Among 9 crystals that contain phosphorus, we searched for one with a band gap of 0.844 eV, within 0.040 eV, calculating the band gap with PBE+D3(BJ) in GPAW for one candidate at a time. Prior to these calculations, the structures were relaxed with PBE. The table below gives the known mean atomic mass of each candidate.

| candidate | mean atomic mass (u) |
|---|---|
| AlGa5As3P3 (Pm) | 57.8 |
| AlGa2AsP2 (P3m1) | 50.5 |
| GaIn3As3P (Amm2) | 83.7 |
| Al8SbP7 (Cm) | 34.7 |
| Al4GaInB2P8 (Pm) | 35.1 |
| AlGaIn2As2P2 (P1) | 67.3 |
| Ga3Sb2P (Imm2) | 80.6 |
| Ga3BiSbP (Imm2) | 95.1 |
| CuP2 (P2_1/c) | 41.8 |

The selection relied on a trend observed earlier for crystals that contain phosphorus: where the mean atomic mass was higher, the band gap was mostly smaller.

We began with GaIn3As3P, which gave 0.000 eV. Since the value fell short of the target, the next candidate was chosen with a lower mean atomic mass. The calculation for CuP2 (41.8 u) yielded 0.855 eV. This value fell within the tolerance, so the crystal was accepted and the search was concluded.